Which of 11 crystals that contain aluminium has a band gap of 0.66 eV, within 0.10 eV? We calculate the band gap for one candidate at a time with HSEsol in VASP. Structure relaxation was done with rev-vdW-DF2 prior to the calculations listed here.

Candidates and their known mean atomic mass:

| candidate | structure | mean atomic mass (u) |
|---|---|---|
| AlGe2SbSe5 | P3m1 | 76.54 |
| AlGe2SbS5 | P3m1 | 50.48 |
| AlSiSe | R-3m | 44.68 |
| AlB5P6 | Pm | 22.24 |
| AlBN2 | Pmmn | 16.45 |
| AlB5N6 | Pm | 13.76 |
| AlB5As6 | Pm | 44.21 |
| AlSiS | R-3m | 29.04 |
| AlB2N3 | R-3c | 15.10 |
| AlB3As2N2 | Pmm2 | 29.66 |
| AlSiTe | R-3m | 60.89 |

In earlier results for crystals that contain aluminium, the mean atomic mass and the band gap mostly move in opposite directions. A higher mean atomic mass points to a smaller band gap. This guides the search.

First candidate: AlSiTe. Result: 1.40 eV. This is too high. So a crystal with a higher mean atomic mass is next: AlGe2SbSe5, with 76.54 u. It gives 0.62 eV. This is the one that was looked for. The search stops after two runs.